At what share of Hf replaced by Zr does the longitudinal speed of sound of HfSi2 (Cmcm) come to 5.73 km/s? A result within 0.08 km/s is accepted, and each run is made with PBEsol in the unnamed code. Only a limited set of settings is available for the calculations, namely 0, 25, 50, 75 and 100 %.

First, the calculation is carried out at 100 %. The result is 7.38 km/s. The first run was made at the extreme setting, and the value obtained is too high. Only settings on one side remain, so 50 % is taken next. It gives 6.45 km/s. If the last two points are joined by a straight line, the target is met at roughly 11 %. At 0 %, the nearest setting that can be used, the result is 5.78 km/s. Since this lies within the tolerance, no further run is needed.